# Finding the right thickness of a film with (10-10) faces for a chosen band gap in GaAs (wurtzite)

Calculations with GLLB-SC, run in GPAW 26.7.0, are used to find the thickness of a film with (10-10) faces that brings the band gap of GaAs (wurtzite) to 1.717 eV, allowing 0.050 eV either way. Each structure had first been relaxed with PBEsol, a separate method from that used for the calculations themselves. Any answer has to come from a short list, since runs are available at 3.5, 6.9, 10.4 and 13.9 Å and nowhere in between.

A first calculation at 13.9 Å comes out at 1.509 eV. The search began at an extreme setting, and the result came out too low. That leaves settings on one side only. Trying 6.9 Å next gives 1.845 eV.

With the target caught between the runs at 6.9 Å and 13.9 Å, the natural next step is 10.4 Å, between the two, which yields 1.726 eV. This falls within the tolerance of the target, and the search ends after three runs.